Which of 9 crystals that contain manganese has a net spin moment per atom of 1.070 μB, within 0.030 μB? We calculate the net spin moment per atom one candidate at a time with PBEsol in SIESTA 5.4.2.

The table below lists the density of states near the Fermi level for every candidate, taken from earlier calculations.

```
candidate,DOS within 0.2 eV of the Fermi level (states/eV per atom)
MnNiB2P2 (Pm),0.38
MnInPd2 (Heusler),0.46
MnCuB8 (C2/m),0.29
VMnP2 (P-3m1),0.71
MnAlCoNi (P4mm),0.49
MnCoNi6 (Pmm2),1.17
LaMn2Si2 (I4/mmm),0.59
MnGa2Pt4Re (R-3m),0.79
MnCoNiPt (Pmmm),1.20
```

In earlier results for crystals that contain manganese, density of states near the Fermi level and net spin moment per atom mostly rise together: a higher density of states near the Fermi level tends to mean a larger net spin moment per atom.

1. The first candidate is LaMn2Si2, with a net spin moment per atom of 0.693 μB.
2. With the result below the target, the next choice is MnGa2Pt4Re, which has a higher density of states near the Fermi level of 0.79 states/eV per atom. Its result is 0.615 μB.
3. The result for MnGa2Pt4Re moved away from the target, against the rule of thumb, so the density of states near the Fermi level is not all that counts. The search goes on. We need to go up, so we try a higher density of states near the Fermi level: MnCoNi6 at 1.17 states/eV per atom, which gives 1.068 μB.

This crystal is the one we were looking for, and the search stops here.